Adjusting the mean nearest-neighbour distance of AlSb (zinc blende) by strain along [110] under uniaxial stress

For AlSb (zinc blende), the task is to locate the strain along [110] under uniaxial stress that gives a mean nearest-neighbour distance of 2.658 Å, with a tolerance of 0.001 Å. The runs are done with PBEsol in VASP. It is worth keeping in mind that the runs are limited to a fixed set of settings, namely -2.4, -1.6, -0.8 and 0 %.

At 0 %, the starting point, the result is 2.671 Å. Our current result is too high. We know from physics that stretching a crystal usually moves its atoms apart. This points to -0.8 % as the next setting, and the calculation gives 2.665 Å.

A linear estimate based on the last two runs places the target at roughly -1.73 %. At -1.6 %, the closest setting we can use, the result is 2.659 Å. This is within the tolerance of the target, so the search ends here.

The following table summarises the runs made, keeping the order in which they were done.

| strain (%) | mean nearest-neighbour distance (Å) |
|---|---|
| 0 | 2.671 |
| -0.8 | 2.665 |
| -1.6 | 2.659 |